**Search among crystals of space group P-3m1 for a target minimum direct gap**

PBE calculations in CP2K are run one candidate at a time to find which of 12 crystals of space group P-3m1 has a minimum direct gap of 1.577 eV, within 0.100 eV. PBE+D3(BJ) was used beforehand to relax the crystal structures. Below, the known mean atomic mass is given for each candidate.

| candidate | mean atomic mass (u) |
|---|---|
| WTeS | 114.50 |
| HfSb2H2O6 | 47.27 |
| WTeSe | 130.14 |
| ZrHfSe4 | 97.60 |
| Mo2Se3S | 76.81 |
| WMoS4 | 68.01 |
| Hf2TiS6 | 66.36 |
| W2Se3S | 106.11 |
| Hf3TiS8 | 69.98 |
| ZrSb2H2O6 | 39.34 |
| ZrMo2O8 | 37.37 |
| Hf3SnO8 | 65.18 |

For crystals of space group P-3m1, earlier results indicate that the minimum direct gap is mostly smaller where the mean atomic mass is higher, which informs the choice of candidate.

The first candidate is Hf3TiS8, with a minimum direct gap of 0.529 eV.

ZrSb2H2O6 follows, as its mean atomic mass of 39.34 u is lower and the last result was too low. The result is 3.218 eV.

Using a straight line through the last two results, the target mean atomic mass is about 58.04 u. Among the remaining candidates Hf3SnO8 is closest, at 65.18 u, and yields 2.365 eV.

Too high. Next comes WMoS4, whose mean atomic mass is higher at 68.01 u, and it gives 1.548 eV.

That value lies within the tolerance, and the search among crystals ends here after four runs.